The question for TiVSi (R3m) is at which pressure its mean nearest-neighbour distance reaches 2.402 Å, within 0.003 Å. We answer it with PBEsol calculations in VASP. Runs exist for 0, 3, 6 and 12 GPa and for no other settings, so the question has to be answered on this grid.

The first run, at 0 GPa, gives 2.416 Å. As pressure usually brings the atoms closer together, and the present value is too high, the search moves towards 3 GPa. With this setting we obtain 2.401 Å. With this value inside the tolerance, the search is complete after two runs. An interpolation between the runs suggests that the value would be exactly 2.402 Å at about 2.80 GPa.